For BaSnS2 (P2_1/c), the volume per atom depends on the strain along [010] under uniaxial stress. Using PBEsol in the unnamed code, we search for the strain along [010] under uniaxial stress that gives 28.37 Å³, within 0.04 Å³. Consider only -1, 0, +1 and +2 %, since runs at any other setting are not possible here.

We begin at 0 % and obtain 28.05 Å³. The current result is too low. It is known that stretching a crystal usually gives it more volume. The search therefore moves to +2 %, which gives 28.46 Å³. The results at 0 % and +2 % bracket the target. A run at +1 % follows and gives 28.26 Å³. No available setting meets the tolerance. The target 28.37 Å³ falls between the results for +1 % and +2 %, which are adjacent settings. The closest result is 28.46 Å³, at +2 %. A straight line between the two results gives about +1.5 % for the target.